Using r2SCAN in VASP, I look for the biaxial strain in the (001) plane at which Ni6Ir2Si7Ge (Pm) reaches a mean nearest-neighbour distance of 2.3108 Å, within 0.0005 Å. Available settings: -1, -0.5, 0, +0.5 and +1 %. Calculations at other settings are not possible.

My first run is at +1 %. It gives 2.3153 Å. My current result is too high, and stretching a crystal usually moves its atoms apart. I therefore chose 0 % and obtained 2.3105 Å. The value is close enough to 2.3108 Å, so I end the search after two runs. Exactly 2.3108 Å would lie at roughly +0.062 %, interpolating between runs.